# Finding the biaxial strain in the (010) plane that gives ZnAl6SiN8 (Pm) a wanted band gap

Using PBEsol+D3(BJ) in GPAW, the band gap of ZnAl6SiN8 (Pm) is calculated at several values of the biaxial strain in the (010) plane until it comes to 3.424 eV, within 0.010 eV. Before these calculations, the structures had been relaxed with PBE. The available settings are -1.5, -0.75, 0, +0.75 and +1.5 %. Runs at other values are not possible.

A first calculation at 0 % gives 3.349 eV. That is lower than wanted, but from one run the direction is unclear. A run at −0.75 % gives 3.394 eV. From the last two results, a straight line meets the target at roughly −1.25 %. The run at −1.5 %, the closest available, gives 3.430 eV. Since this lies within the tolerance, the setting is accepted and the search ends.